Tuning the density of ZrHfSn2S8 (P3m1) by biaxial strain in the (0001) plane

This entry determines the biaxial strain in the (0001) plane at which the density of ZrHfSn2S8 (P3m1) reaches 4.81 g/cm³, within 0.01 g/cm³, using PBE+D3(BJ) calculations in GPAW. Calculations are available only at the following settings: -0.8, 0, +0.8 and +1.6 %.

The first run, at 0 %, gives 4.75 g/cm³. Given that stretching a crystal usually lowers its density, and that the present result is too low, the search continues with −0.8 %. The value there is 4.80 g/cm³. Here the result is close enough to 4.81 g/cm³ to fall within the tolerance, which ends the search.